# Which share of Cd replaced by Mg gives CdS (rock salt) the required density

We search for the share of Cd replaced by Mg that brings the density of CdS (rock salt) to 5.82 g/cm³ within 0.20 g/cm³, using PET-OMat-S in UPET. The setup permits calculations at 0, 25, 50, 75 and 100 % and at no other settings.

The first run, at 100 %, gives 2.62 g/cm³. The search opens at the extreme end of the range, and the result there is too low. That leaves settings on one side only. We run 75 % next and obtain 3.47 g/cm³.

A linear estimate from the last two results points to roughly 6 %, so the next run goes to 0 %, the closest available setting, and returns 5.75 g/cm³. This is close enough to 5.82 g/cm³ to meet the tolerance, so no further runs follow.